Here it is shown how the biaxial strain in the (0001) plane can be found at which the density of Co2RhRu (P3m1) equals 11.348 g/cm³ to within 0.020 g/cm³. Each run is a calculation with LDA in SIESTA. Calculations can be run only at the following settings: -1.5, -0.75, 0, +0.75 and +1.5 %.

At -0.75 %, the first run gives 11.460 g/cm³.
So far the result is too high. It is known that stretching a crystal usually lowers its density. Accordingly, +0.75 % is tried next, and 11.237 g/cm³ is obtained.
By a linear estimate through the last two points, about 0.00 % would be needed. The run is therefore made at 0 %, the nearest available setting, and gives 11.345 g/cm³.
The required accuracy has been reached, and the search is finished with three runs.